The search covers 8 crystals of space group Pm that contain germanium. Sought: a Debye temperature of 372.4 K within 3.0 K, calculated with PET-OMat-S in UPET, one candidate per run. Candidates and their mean nearest-neighbour distance from prior calculations:

| candidate | mean nearest-neighbour distance (Å) |
|---|---|
| CoPtSiGe | 2.386 |
| Ni2Pd2Si3Ge | 2.374 |
| Co2AuPdGe4 | 2.431 |
| PdPt3Si3Ge | 2.452 |
| Nb3Co3Si2GeSn | 2.396 |
| CoPdSiGe | 2.362 |
| CoNiSiGe | 2.313 |
| Ni2PdPtSi2Ge2 | 2.372 |

The choice of candidate relies on earlier results for crystals of space group Pm that contain germanium, in which a larger mean nearest-neighbour distance mostly came with a lower Debye temperature.

Starting with CoPdSiGe, the Debye temperature comes out as 386.4 K. Since the value is above the target, Ni2Pd2Si3Ge follows, with its larger mean nearest-neighbour distance of 2.374 Å. It gives 371.5 K. That matches the target within tolerance. The search ends with this crystal.